The mean nearest-neighbour distance of Hf2Al3C4 (P6_3/mmc) should come to 2.087 Å, within 0.001 Å. The shear strain between [0001] and [1-100] that achieves this is sought with PBEsol in the unnamed code. At 0, +1.8, +3.6 and +5.4 % a run is possible, and at no other setting.

Starting at +3.6 % yields 2.083 Å.
The value falls short of the target. To find the direction, a second run is made at 0 %. Result: 2.091 Å.
By a linear estimate, the target lies near +1.8 %. The next run uses the nearest setting, +1.8 %, and returns 2.087 Å.
Here the search ends, since the result is within the tolerance.